We used VASP with LDA to work out which strain along [001] under uniaxial stress gave TaAl3 (I4/mmm) a mean nearest-neighbour distance of 2.6940 Å, allowing 0.0009 Å either way. Only the settings -2, -1, 0, +1 and +2 % are admissible for the calculations.

At 0 %, the starting point, the calculation gave 2.6893 Å.
The value was below the target, but a single point did not show the direction, so we tried -1 % next and got 2.6938 Å.
That landed within the tolerance, which ended the search.